Target: a band gap of 0.312 eV for SrCaSbI (P4/mmm), to within 0.030 eV. Variable: thickness of a film with (110) faces. Calculations: PBEsol, the unnamed code. Calculations are available only at 6.6, 9.9, 13.2 and 16.5 Å.

At 9.9 Å, the calculation yields 0.409 eV.

Above target, direction unknown. A second run at 13.2 Å gives 0.318 eV.

This satisfies the tolerance for the target value 0.312 eV, and the search ends after two runs.